The question addressed here is at which pressure the minimum direct gap of Ga2BP3 (Imm2) comes to 0.90 eV within 0.01 eV. Calculations with PBE+D4 in CP2K 2026.2 provide the answer. The calculations start from structures that had already been relaxed with r2SCAN. Runs can be carried out at 0, 5, 10 and 20 GPa, and at no other setting.

At 0 GPa, the initial run gives 1.20 eV. The value from the first run, made at the end of the available range, is too high. The search accordingly moves to the settings that remain on one side, beginning with 5 GPa, which gives 1.12 eV. The last two runs, joined by a straight line, point to roughly 18.8 GPa. At 20 GPa, the closest setting that can be used, the result is 0.91 eV. With the result inside the tolerance, the search is complete after three runs.